At what biaxial strain in its plane does the band gap of Sb2Te2S (single layer) reach 0.84 eV, within 0.01 eV? We answer this with PBE calculations in GPAW 26.7.0. The crystal structures were relaxed beforehand with a different method, r2SCAN. Only a fixed set of settings can be run: -2.4, -1.2, 0, +1.2 and +2.4 %.

The first try is at 0 %, and it gives 0.89 eV. That is too high. One run does not tell us which way to go, so we try a second setting, +1.2 %. It gives 0.84 eV. The run at +1.2 % gives 0.84 eV, which meets the target. The search took two runs.